The question is at which biaxial strain in the (001) plane the minimum direct gap of ZrO2 (P4_2/nmc) reaches 5.77 eV, within 0.03 eV. I answered it with HSE06@PBE calculations in GPAW 26.7.0. The geometries come from an earlier relaxation with PBEsol. That is not the method behind the values here. At the moment the only settings I can compute are 0, +1, +2 and +3 %.

I started at 0 %. That gives 6.19 eV.

Since the first run already used a setting at the end of the range, there was nowhere to go but back. Its value had been too high. I moved to +2 %. That run gives 5.77 eV. That result meets the target within the tolerance. No further runs are needed.